Here we search for the share of Ni replaced by Pd at which the volume per atom of ZrNiSn (half-Heusler) equals 19.026 Å³ to within 0.100 Å³, using r2SCAN in the unnamed plane-wave code. The workflow supports runs at 0, 25, 50, 75 and 100 % and at no other settings.

We start at 75 %, which gives 20.840 Å³. We are above the target but do not yet know which way to go, so we also run at 25 %. That gives 19.662 Å³. We are getting closer but have not reached the target yet, so we continue to 0 %, which gives 19.046 Å³. That is within the tolerance, so the search stops here.